## Crystals of space group Pm that contain lead screened for a target longitudinal speed of sound

We search 11 crystals of space group Pm that contain lead for one whose longitudinal speed of sound equals 3.822 km/s within 0.090 km/s. Each candidate requires a calculation with PET-OMat-S, carried out in UPET.

The table below lists the volume per atom of every candidate, taken from earlier calculations.

```
candidate	volume per atom (Å³)
ZrCu2PbSe4	23.22
ZrCu2PbTe4	27.99
Pb8Te3SeS4	30.50
Cs4SnPb3I12	48.20
Cs4Sn3PbI12	47.61
Hg2Pb2Se3S	30.24
ZrCu2PbS4	20.34
Si7Pb	22.51
Pb8TeSe3S4	29.13
Pd4Ge2SnPb	18.74
Ge3PbTe2SeS	27.54
```

Among crystals of space group Pm that contain lead, a larger volume per atom has mostly been found together with a lower longitudinal speed of sound in earlier results. The search makes use of this.

1. The first candidate is ZrCu2PbTe4, and its longitudinal speed of sound comes out as 3.307 km/s.
2. The result falls short of the target. The next candidate therefore has a smaller volume per atom: ZrCu2PbSe4 (23.22 Å³), which gives 3.736 km/s.

This crystal is therefore the one that was sought, and the search ends here.